In this example, the question is at which biaxial strain in the (100) plane the minimum direct gap of BSbN2 (C2/m) reaches 1.902 eV, within 0.008 eV. To answer it, we run calculations with B3LYP in the unnamed code. Before these calculations, the crystal structures had been relaxed with rVV10. You cannot pick any value you like here. Runs are possible at -2.4, -1.2, 0, +1.2 and +2.4 %, and at no other settings.

To begin, a run at 0 % yields 1.834 eV. The value is too low. To learn which way to move, we need a second point, so we run at -1.2 % and get 1.798 eV. A straight line through the last two runs reaches the target at about +2.3 %. The nearest available setting is +2.4 %, which gives 1.906 eV. That is within the tolerance of the target, so the search is finished.

The table below lists every run described above, in the order in which it was made.

| strain (%) | minimum direct gap (eV) |
|---|---|
| 0 | 1.834 |
| -1.2 | 1.798 |
| 2.4 | 1.906 |